**Screening films with (100) faces for a chosen ionisation energy**

Among 12 films with (100) faces, we seek one whose ionisation energy is 6.6 eV, to within 0.2 eV. Each candidate is calculated in turn with PBE, using VASP. Earlier work has established the mean nearest-neighbour distance of all candidates. The values are as follows.

```
candidate      crystal structure                   film  mean nearest-neighbour distance (Å)
CaHfTeO2(100)               I4mm                  7.6 Å                               2.2405
CuSbS2(100)                 Pnma                  9.2 Å                               2.3557
PdPtS2(100)                    –  9 Å, S at the surface                               2.2967
TiBrCl(100)               P4/nmm                  6.9 Å                               2.6183
SiO2(100)                 rutile                 16.9 Å                               1.7598
HfTiO4(100)                 Pmma                  5.9 Å                               1.9187
TiO2(100)                   Pbcn                  6.9 Å                               1.8470
AgInTe2(100)             P-42_1m                 14.7 Å                               2.7339
BaClF(100)                P4/nmm                 11.1 Å                               2.7845
SnCO4(100)                   I-4                  7.3 Å                               1.5024
ZnSnO3(100)                 C2/m                 10.4 Å                               2.0093
NaCuO2(100)                 C2/m                 11.5 Å                               1.9837
```

For films with (100) faces, earlier results indicate that the ionisation energy is mostly lower where the mean nearest-neighbour distance is larger. The choice of candidate is guided accordingly.

For SnCO4(100), the first candidate, the ionisation energy is found to be 8.0 eV. As the result is too high, we proceed to TiO2(100), whose mean nearest-neighbour distance of 1.8470 Å is larger. The calculation gives 7.8 eV. Since the value is too high, the next candidate should have a larger mean nearest-neighbour distance. We choose CaHfTeO2(100) (2.2405 Å), which gives 3.0 eV. A straight line through the last two results puts the target at a mean nearest-neighbour distance of about 1.9454 Å. Of the remaining candidates, HfTiO4(100) comes nearest (1.9187 Å), and it gives 6.5 eV. The value is within the tolerance of the target, and this crystal is the one sought.